For 11 crystals that contain germanium, the volume per atom is calculated successively with PBE+D3 in CP2K until one is found with a value of 9.84 Å³, within 0.70 Å³.

The following table lists the candidates together with their mean atomic mass, which is already known.

| candidate | structure | mean atomic mass (u) |
|---|---|---|
| SiGe3 | P3m1 | 61.49 |
| GeO2 | P6_222 | 34.88 |
| Si2GeSnO8 | Pmmm | 31.29 |
| GeTe2 | P4_2/nmc | 109.28 |
| CaCu2GeSe4 | I-4 | 69.46 |
| Si2GeSnS8 | Pmmm | 42.00 |
| SiGe9 | I-4m2 | 68.18 |
| GeSn | R3m | 95.67 |
| Cs2GeSnBr6 | P4/mmm | 93.66 |
| BaGeF6 | R-3m | 40.49 |
| Si2GeSnSe8 | Pmmm | 73.27 |

Prior results for crystals that contain germanium suggest that the volume per atom is mostly larger where the mean atomic mass is higher, and the search makes use of this relation. Starting with SiGe9, the calculated volume per atom amounts to 23.46 Å³. The value lies above the target. The next candidate is therefore Si2GeSnO8, with a lower mean atomic mass of 31.29 u, and its calculation yields 9.52 Å³. Si2GeSnO8 meets the target with a value of 9.52 Å³. The search required two runs.